The in-plane stress of MoSi2 (I4/mmm) depends on the biaxial strain in the (001) plane. Target: 6.12 GPa, tolerance 1.00 GPa. Each run is a PBE calculation in SIESTA 5.4.2. We can run at -2.4, -1.2, +1.2 and +2.4 % and at no other setting.

We begin at +2.4 % and get 10.23 GPa.

The value so far is too high. Since more stretching needs more tensile stress, the next setting is +1.2 %. It gives 5.47 GPa.

The result is close enough to 6.12 GPa. The search ends here, after two runs.